The question considered here is at which strain along [010] under uniaxial stress the minimum direct gap of MgGa2O4 (Imma) reaches 3.48 eV, to within 0.01 eV. It is answered by calculations with r2SCAN in the unnamed plane-wave code. Only the settings -2.4, -1.6, -0.8 and 0 % are accessible to calculation.

The first run, at 0 %, gives 3.44 eV. The first run used a setting at one end of the available range, and its result was too low. Only settings on one side therefore remain, and the next run uses -0.8 %, which gives 3.48 eV. This value lies within the tolerance, so no further runs are needed.